The change in volume per atom of 9 boron-doped crystals is calculated one by one with SevenNet-l3i5 in SevenNet until one comes to −1.146 % within 0.200 %.

Earlier calculations give the distance to the site's neighbours of each candidate, listed below.

| candidate | crystal structure | defect | mean distance to neighbours (Å) |
|---|---|---|---|
| Ge3N4 | P31c | B-doped, cell of 28 atoms | 1.6224 |
| Si5C | P3m1 | B-doped, cell of 24 atoms | 2.0222 |
| TiTa3C4 | Pm-3m | B-doped, cell of 32 atoms | 2.2663 |
| Si3Ge2C | I-4m2 | B-doped, cell of 30 atoms | 2.0914 |
| ZrHf2CN | R3m | B-doped, cell of 35 atoms | 2.3492 |
| SiO2 | C2 | B-doped, cell of 24 atoms | 1.4751 |
| Si3SnC4 | P3m1 | B-doped, cell of 32 atoms | 2.0947 |
| Mg2GeSnO6 | R3 | B-doped, cell of 40 atoms | 2.0142 |
| Ti2Nb2CN3 | I4/mmm | B-doped, cell of 32 atoms | 2.2116 |

In earlier results for boron-doped crystals, those whose distance to the site's neighbours is larger mostly have a larger change in volume per atom. The selection follows this rule, restricted to boron-doped crystals. The search begins with B-doped Si5C, whose change in volume per atom comes out at −4.526 %. Below target, so a larger distance to the site's neighbours is needed. B-doped ZrHf2CN, at 2.3492 Å, gives 1.172 %. A linear estimate through the last two points gives a distance to the site's neighbours of about 2.2162 Å, so B-doped Ti2Nb2CN3, at 2.2116 Å, is next. It yields 0.960 %. Above target, so a smaller distance to the site's neighbours is needed. B-doped Si3Ge2C, at 2.0914 Å, gives 0.500 %. Search ended without a match. The results so far and the search rule place the wanted crystal at a distance to the site's neighbours between 2.0222 Å and 2.0914 Å, but none of the untried candidates falls in that range. The closest result was that of B-doped Si3Ge2C, at 0.500 %.